**Dependence of the density of Bi2Sb2Te3Se3 (Pm) on the biaxial strain in the (001) plane**

The aim is to find the biaxial strain in the (001) plane at which the density of Bi2Sb2Te3Se3 (Pm) reaches 6.902 g/cm³, within 0.004 g/cm³. Calculations with PET-MAD-S 1.6+D3(BJ) in UPET are used to answer this. Calculations are available only at the settings -1.5, -1, -0.5 and 0 %.

The initial run is made at 0 % and gives 6.874 g/cm³.

At this stage the value was too low. It is known that stretching a crystal usually lowers its density. The search therefore turned to -1 %, and the result was 6.929 g/cm³.

The last two results, joined by a straight line, point to about -0.51 %. Since the nearest available setting is -0.5 %, the next run is made there. It gives 6.903 g/cm³.

Since this value is within the tolerance of the target value, no further runs are needed.